# Finding the biaxial strain in the (0001) plane that gives MoSeS (P3m1) the wanted mean nearest-neighbour distance

The task was to determine the biaxial strain in the (0001) plane that brings the mean nearest-neighbour distance of MoSeS (P3m1) to 2.466 Å within 0.002 Å. I used PBE+D3(BJ) in VASP for this. Only the settings -3, -1.5, 0, +1.5 and +3 % can be run, and no values in between.

At −3 %, the first calculation gave 2.436 Å. With the result too low, I relied on the fact that stretching a crystal usually moves its atoms apart. That points towards −1.5 %, which gave 2.445 Å.

The last two runs, joined by a straight line, suggest about +2.0 %. At +1.5 %, the nearest setting available, the result was 2.465 Å. With this result the target is met within the tolerance, after three runs.